The goal is a density of 4.321 g/cm³ for GeSnF8 (C2/m), within 0.006 g/cm³. We vary the strain along [010] under uniaxial stress and calculate each setting with PBE+D3(BJ) in Quantum ESPRESSO. The workflow accepts only -1, 0, +1 and +2 % as settings, so the answer has to come from this list.

Starting at 0 %, we obtain 4.280 g/cm³.

So far the result is too low. We know that stretching a crystal usually lowers its density, so the next run uses −1 % and gives 4.318 g/cm³.

This meets the target of 4.321 g/cm³ within the tolerance, which ends the search after two runs.